I wanted to find out which of 13 films with (11-20) faces had an electron affinity of 2.991 eV, within 0.070 eV. The candidates were calculated one at a time with HSE06 in VASP 6.6.1. Before these calculations, all structures had been relaxed with PBE. The following table gives the band gap of the candidates, which had been calculated earlier.

```
candidate          crystal structure    film  band gap (eV)
MgCd2Te3(11-20)                 P3m1   4.6 Å           2.98
Ba2ScTaS6(11-20)                 R-3   3.5 Å           0.97
Cd3SeS2(11-20)                  P3m1   6.4 Å           2.59
MgGeN2(11-20)                   P3m1   6.5 Å           2.20
LiAlO2(11-20)                   R-3m  12.7 Å           5.10
MgCd2O3(11-20)                  P3m1   3.5 Å           3.07
MgAl2N2(11-20)                  R-3m   9.1 Å           1.49
GaInAsP(11-20)                   R3m   8.3 Å           1.86
AlGa2SbAs2(11-20)               P3m1   6.3 Å           0.86
Mg5Se2S3(11-20)                  R3m   8.2 Å           3.98
In3SbP2(11-20)                  P3m1   8.7 Å           1.54
Al2PN(11-20)                    P3m1   7.0 Å           2.40
Cd2SeS(11-20)                    R3m   4.3 Å           2.92
```

Earlier results for films with (11-20) faces showed that those with a larger band gap mostly had a smaller electron affinity, and this was used to guide the choice of candidates. For the first candidate, GaInAsP(11-20), the electron affinity was 3.623 eV. This was too high, so a crystal with a larger band gap was chosen next: Cd2SeS(11-20), whose band gap was 2.92 eV. It gave 3.549 eV. Because the result was too high, the search turned to a larger band gap. Mg5Se2S3(11-20), with a band gap of 3.98 eV, gave 3.001 eV. This identified the crystal that had been sought, so no more candidates were checked.